# Search over share of Zr replaced by Ti for a chosen density in ZrHfCN (P3m1)

Runs with PBEsol in VASP are used to find the share of Zr replaced by Ti at which ZrHfCN (P3m1) has a density of 9.850 g/cm³, to within 0.020 g/cm³. Calculations are available only at the following settings: 0, 33.3, 66.7 and 100 %.

At 100 %, the first run yields 9.728 g/cm³. With the first value too low at an end of the available range, all remaining settings lie on one side of it. Next comes 66.7 %, at which the result is 9.863 g/cm³. This value is acceptable, being within the tolerance, and the search concludes with two runs in all.